# Target ionisation energy among films that contain sulfur

A crystal with an ionisation energy of 4.5 eV, within 0.1 eV, is sought among 12 films that contain sulfur. One candidate at a time is calculated with r2SCAN+rVV10 in VASP 6.6.1. Structure relaxation had been done separately with r2SCAN. The table below gives the band gap of each candidate. All values come from earlier calculations.

```
candidate        crystal structure    film  band gap (eV)
KHgS(001)                     C2/m  21.3 Å          1.284
GeSnSeS(11-20)                 R3m   8.0 Å          1.057
AlGaS3(010)                     Cc  12.8 Å          2.538
GaInS3(110)                   C2/m  11.0 Å          0.479
MgZn4S5(11-20)                 R3m   7.8 Å          3.212
Mg2SeS(110)                 P4/mmm  10.6 Å          3.058
Zr2HfS6(11-20)               P-3m1   9.4 Å          0.515
ZnS(110)               zinc blende   3.8 Å          3.300
ZrS2(100)                   Pca2_1  12.8 Å          1.471
TlS(100)                    I4/mcm  11.5 Å          1.310
MgBeHgS3(11-20)               P3m1   3.9 Å          2.839
MgPbS2(010)                   Pmmn  17.1 Å          1.746
```

The choice of candidates is guided by earlier results for films that contain sulfur. In these, the ionisation energy is mostly higher when the band gap is larger.

1. For KHgS(001), the first candidate, the ionisation energy is 3.2 eV.
2. The result is below the target. A larger band gap is chosen next: AlGaS3(010), with 2.538 eV, which gives 6.7 eV.
3. A linear estimate from the last two results places the target near a band gap of 1.750 eV. The closest remaining candidate is MgPbS2(010), at 1.746 eV, which gives 4.7 eV.
4. A straight line through the last two results puts the target at a band gap of about 1.667 eV. Of the remaining candidates, ZrS2(100) comes nearest, with 1.471 eV. It gives 4.5 eV.

The crystal therefore meets the target. No further candidates were examined.